This search uses rev-vdW-DF2 in Quantum ESPRESSO to find out at which biaxial strain in the (0001) plane the mean nearest-neighbour distance of HfSe2 (R-3m) comes to 2.6828 Å, within 0.0020 Å. The available settings are limited to -3, -1.5, 0, +1.5 and +3 %.

The search opens with a run at 0 %. The result is 2.6714 Å.

+1.5 % comes next, because the value is too low and stretching a crystal usually moves its atoms apart. This run gives 2.6833 Å.

That falls within tolerance, which finishes the search in two runs.